**Finding the biaxial strain in the (0001) plane that gives MgPb2SeS2 (P-3m1) the wanted density**

At which biaxial strain in the (0001) plane does the density of MgPb2SeS2 (P-3m1) reach 6.666 g/cm³, within 0.010 g/cm³? I answer this question with r2SCAN+rVV10 calculations in VASP 6.6.1. I can only run the calculation at the following settings: 0, +1, +2 and +3 %.

I start with a run at +1 % and obtain 6.599 g/cm³. My result is too low at this point. Since stretching a crystal usually lowers its density, the next setting should be 0 %. It gives 6.670 g/cm³. With this I have reached 6.666 g/cm³ within the tolerance, after two runs in all. Interpolating between the runs, I would reach exactly 6.666 g/cm³ at about +0.06 %.